The biaxial strain in the (001) plane at which MnCoAs4 (P2/m) reaches a target maximum atomic spin moment

We want to find the biaxial strain in the (001) plane at which the maximum atomic spin moment of MnCoAs4 (P2/m) reaches 0.553 μB, within 0.005 μB. To answer this, we run calculations with LDA in SIESTA 5.4.2. We first relax all structures with PBEsol and then carry out the calculations on them. The calculations are possible at -2, -1, 0, +1 and +2 % and at no other setting.

At 0 %, our first run yields 0.577 μB.
This is too high, and one run does not show which way to move, so we make a second run at -2 %. It gives 0.541 μB.
From a linear estimate based on the last two runs, we expect the target near -1.3 %. We run at -1 %, the closest available setting, and obtain 0.556 μB.
This meets the target of 0.553 μB within the tolerance, and the search finishes after three runs.